The question was at which biaxial strain in the (0001) plane the band gap of KAlSiO4 (P6_3) reaches 6.412 eV, to within 0.020 eV. I've tried to answer it with HSE06@PBE calculations in GPAW. The crystal structures themselves come from an earlier relaxation with PBEsol. The calculations can only be run at -2, -1, 0, +1 and +2 %.

A first calculation at 0 % came out at 6.329 eV. This falls short of the target. With only one point it is unclear in which direction to move, so the next run was at +1 %, which gave 6.240 eV. A straight line through the last two runs reaches the target at about -0.9 %. The nearest available setting is -1 %, which gave 6.410 eV. That falls within the tolerance, so no further runs were needed.